### Finding the biaxial strain in the (11-20) plane that gives HfMoN2 (P-6m2) a wanted density

The question here concerns HfMoN2 (P-6m2): what biaxial strain in the (11-20) plane brings its density to 11.31 g/cm³, give or take 0.01 g/cm³? Calculations with RPBE, carried out in VASP, provide the answer. For this question we are restricted to runs at 0, +0.5, +1 and +1.5 %.

The first run, at 0 %, gives 11.38 g/cm³. The result up to this point is too high. It is known that stretching a crystal usually lowers its density, so the setting has to be shifted accordingly, and with +0.5 % the calculation gives 11.31 g/cm³. This meets the target of 11.31 g/cm³ within the tolerance, and so the search is finished.